The task is to find the share of Cu replaced by Ag at which CuRu (R-3m) has a density of 10.838 g/cm³, within 0.040 g/cm³, using PET-OMAD-S in UPET. Calculations are available only at the following settings: 0, 25, 50, 75 and 100 %.

A first run is made at 75 %. It gives 11.499 g/cm³. Since the value is too high and its trend unknown, a second run is made at 50 %. It yields 11.287 g/cm³. Moving further in the same direction, the run at 0 % gives 10.834 g/cm³. That meets the target: at 0 % the value is 10.834 g/cm³, after three runs. By interpolation, the setting for exactly 10.838 g/cm³ is about 0.4 %.